At which biaxial strain in its plane does the film height of MgSnSeS (single layer) come to 4.827 Å, within 0.008 Å? To answer this, r2SCAN calculations are run in VASP at several settings. The set of settings for which runs can be carried out is fixed to 0, +0.75, +1.5 and +2.25 %.

Starting at 0 %, the calculation returns 4.844 Å. With the first run at the edge of the available settings already too high, the search can only continue in one direction. It proceeds to +0.75 %, where the result is 4.803 Å. Since 0 % and +0.75 % are neighbours among the available settings and their results bracket 4.827 Å without either being within the tolerance, no setting satisfies the search. The best available is 0 %, at 4.844 Å. Linear interpolation gives about +0.31 % for the target.